## Finding a crystal with the right longitudinal speed of sound among crystals that contain magnesium

Using SevenNet-l3i5 in SevenNet 0.13.0, we calculate the longitudinal speed of sound of one candidate at a time, looking among 12 crystals that contain magnesium for one that gives 8.102 km/s within 0.200 km/s.

The table below lists the mean nearest-neighbour distance of each candidate, taken from earlier calculations.

```
candidate,structure,mean nearest-neighbour distance (Å)
MgGaInS4,R3m,2.469
Mg2SiGeO6,Cc,1.757
MgZnCd2O4,Amm2,2.065
MgCd2Hg3O6,Cm,2.159
Mg3ZnO4,Cmmm,2.126
Mg4ScNbO8,I-4,1.921
MgZn2Se3,I-4m2,2.510
K2MgZnF6,Fm-3m,2.201
MgTeH2O5,C2/c,1.572
Mg3BN3,P4/mmm,1.770
MgGaIn2,I-4m2,3.145
Mg2TiSiO6,Cm,1.790
```

Earlier results tell us something helpful about crystals that contain magnesium: those with a larger mean nearest-neighbour distance mostly have a lower longitudinal speed of sound. We let this guide the search.

1. The first candidate is MgGaIn2, and its longitudinal speed of sound comes out as 2.709 km/s.
2. To bring the value up toward the target, we try Mg3BN3, with a smaller mean nearest-neighbour distance of 1.770 Å. The result is 8.036 km/s.

The search ends with Mg3BN3, at 8.036 km/s. That meets the target, and it needed two runs.